The question was which of 11 crystals of space group R-3m has a band gap of 0.99 eV, within 0.10 eV. We calculated the band gap for one candidate at a time with r2SCAN in VASP. We did not relax the structures again. They had been relaxed earlier with PBEsol.

The mean atomic mass was already known for every candidate and is listed below.

```
candidate  mean atomic mass (u)
NiAg                      83.28
CoMoSi4                   44.54
Ga4C3                     44.99
ZnSiN2                    30.37
ZrTaC2                    74.05
Pb5TeSe4                 147.95
CoAgO2                    49.70
B6As                      19.97
MnS                       43.50
Sn2TeS                    99.27
Nb2NO                     53.95
```

We used a trend from earlier results for crystals of space group R-3m: those with a higher mean atomic mass mostly have a smaller band gap.

A first calculation for NiAg gave 0.00 eV.

The result fell short of the target, so we went to CoAgO2, whose mean atomic mass of 49.70 u is lower. It gave 1.04 eV.

The result was within the tolerance, and the search ended with this crystal.